**Matching a required band gap within films that contain aluminium**

Which of 13 films that contain aluminium has a band gap of 1.026 eV within 0.050 eV? Candidates are calculated one at a time with PBEsol in the unnamed code.

Candidate mean nearest-neighbour distances from earlier calculations are tabulated below.

```
candidate              crystal structure                    film  mean nearest-neighbour distance (Å)
Al3CuRu2(101)                     P4/mmm                  11.4 Å                                 2.50
LaTiAl4(11-20)                    P6/mmm                   8.9 Å                                 2.73
AlNi(110)                      CsCl type                  16.2 Å                                 2.45
Al2GaInSbAs3(010)                     Cm                   8.3 Å                                 2.49
Al2InAsP2(11-20)                    P3m1                   8.0 Å                                 2.39
ScAlIn2N4(010)                         –   8 Å, N at the surface                                 1.97
Al2Sn(11-20)                      P6_222                  11.2 Å                                 2.84
Zr2AlC(11-20)                   P6_3/mmc                   4.9 Å                                 2.32
Al2GaP3(11-20)                      P3m1                   3.9 Å                                 2.29
AlGaInP3(11-20)                     P3m1                   5.9 Å                                 2.37
Al2CuAg(11-20)                     P-6m2                   8.5 Å                                 2.50
Sc5Al5In10As4N16(010)                  –  8 Å, As at the surface                                 2.03
AlGaAg2As2I2(100)                     C2                  12.3 Å                                 2.50
```

Earlier results for films that contain aluminium show that a larger mean nearest-neighbour distance mostly goes with a smaller band gap. This guides the choice among films that contain aluminium.

Candidate 1: AlGaAg2As2I2(100). Result: 0.929 eV. The result is below the target, so the next candidate has a smaller mean nearest-neighbour distance: AlNi(110), at 2.45 Å. It gives 0.000 eV. The result for AlNi(110) moved away from the target, contrary to the rule of thumb. The mean nearest-neighbour distance is therefore not the only factor. The search continues. To raise the value, a crystal with a smaller mean nearest-neighbour distance is taken: ScAlIn2N4(010), at 1.97 Å. Its result is 1.196 eV. From a straight line through the two latest results, the target corresponds to a mean nearest-neighbour distance of about 2.04 Å. The next candidate is Sc5Al5In10As4N16(010), at 2.03 Å, with a result of 1.056 eV. The target of 1.026 eV is met by this crystal, and the search stops here.